The aim was to find the biaxial strain in the (10-10) plane that brings the density of AlIn3O6 (R3) to 6.84 g/cm³, within 0.02 g/cm³. I calculated it with LDA in VASP. Only the settings -2, -1, 0, +1 and +2 % are open to calculation here.

At 0 %, the first run gives 6.89 g/cm³. The current value is too high. From physics, stretching a crystal usually lowers its density. The next setting is therefore +2 %, and there the value is 6.73 g/cm³.

Drawing a straight line through the last two points puts the target at about +0.6 %. At +1 %, the closest available setting, the result is 6.81 g/cm³. I stopped without a setting that matches. The target, 6.84 g/cm³, falls between the results at 0 % and +1 %, which are adjacent, and neither is close enough. The nearest result belongs to +1 % and is 6.81 g/cm³. Joining the two results by a straight line, I estimate that 6.84 g/cm³ would be reached at about +0.6 %.